How biaxial strain in the (0001) plane controls the mean nearest-neighbour distance of TlPt2S3 (P-3m1)

We look for the biaxial strain in the (0001) plane that gives TlPt2S3 (P-3m1) a mean nearest-neighbour distance of 2.4870 Å, to within 0.0005 Å. Each run is a PBE calculation in VASP. We may pick from -1.5, -0.75, 0, +0.75 and +1.5 %. No other setting can be run.

The first run, at 0 %, gives 2.4893 Å. We know that stretching a crystal usually moves its atoms apart. The current value is too high. This points to -0.75 % as the next setting. The result is 2.4868 Å. It meets the tolerance. In total the search took two runs.